### Tuning of SrO (rock salt) toward a target pressure by means of the volume per atom

The volume per atom at which the pressure of SrO (rock salt) reaches 3.7 GPa, within 0.5 GPa, is determined from calculations with BLYP in the unnamed code. Only the settings 16.901, 16.971, 17.349, 17.627, 17.711, 18.434 and 18.796 Å³ could be sampled in the runs.

A first run at 16.971 Å³ gives 5.8 GPa.

The last value was found to be too high. This points to the side of 17.627 Å³, because a smaller volume means a higher pressure, and a value of 2.1 GPa was obtained with that setting.

Assuming a linear dependence between the last two points, the target would be reached at about 17.343 Å³. At 17.349 Å³, the nearest setting available, 3.6 GPa is obtained.

This result meets the target within the tolerance. The search was accordingly concluded, three runs having been made in all.